**Screening crystals that contain selenium for a wanted minimum direct gap**

Using VASP with BLYP, candidates among 10 crystals that contain selenium are calculated one by one until one has a minimum direct gap of 1.394 eV, within 0.050 eV. The crystal structures were relaxed beforehand with r2SCAN. Known mean atomic masses of the candidates:

| candidate | mean atomic mass (u) |
|---|---|
| Mg2Zn4Se3S3 (P3m1) | 53.6 |
| Cd2Pb3Te3Se2 (Cm) | 138.7 |
| Mg3Cd2Te3Se2 (Cm) | 83.8 |
| NbCu3Se4 (I-42m) | 74.9 |
| BaNa2SiSe4 (I-42m) | 65.9 |
| Ge3Te2Se (C2/m) | 92.0 |
| Cd4Te3Se (P-43m) | 113.9 |
| Zn6Se5S (R3) | 68.3 |
| Zn3Cd2Te3Se2 (Cm) | 96.2 |
| Mg2Cd4Se3S3 (P3m1) | 69.3 |

Guide for the choice: in earlier results for crystals that contain selenium, a higher mean atomic mass mostly comes with a smaller minimum direct gap.

First candidate: Ge3Te2Se, with a minimum direct gap of 0.371 eV. To bring the value up, BaNa2SiSe4 is chosen (mean atomic mass 65.9 u, lower). Result: 2.330 eV. Linear estimate: target at a mean atomic mass near 78.4 u. Of the remaining candidates, NbCu3Se4 at 74.9 u comes closest. Result: 0.370 eV. A straight line through the last two results puts the target at a mean atomic mass of about 70.2 u. Nearest among those left is Mg2Cd4Se3S3 (69.3 u), which gives 1.029 eV. By a straight-line estimate the target lies at a mean atomic mass of about 66.2 u. Next is Zn6Se5S (68.3 u), the closest left: 1.425 eV. This crystal fits the target, and the search ends after five runs.